Sought: the uniaxial strain along z at which the shortest interatomic distance of HgSe (zinc blende) reaches 2.705 Å, within 0.002 Å. This is answered by calculations with PBE in the unnamed plane-wave code. Runs can be performed at the following settings only: -3, -2.5, -2, -1.5, -1, -0.5, 0, +0.5, +1, +1.5, +2.5 and +3 %.

A first run at 0 % gives 2.711 Å.

So far the result is too high. It is known that stretching a crystal usually moves its atoms apart. The next setting was therefore -1 %, which gave 2.702 Å.

A linear estimate from the last two runs puts the target near -0.67 %. The closest setting available is -0.5 %, which gives 2.706 Å.

This result lies within the tolerance, so no further runs are needed. Total: three runs.

The table below lists the runs described above, in the sequence in which they were performed.

| strain (%) | shortest distance (Å) |
|---|---|
| 0 | 2.711 |
| -1 | 2.702 |
| -0.5 | 2.706 |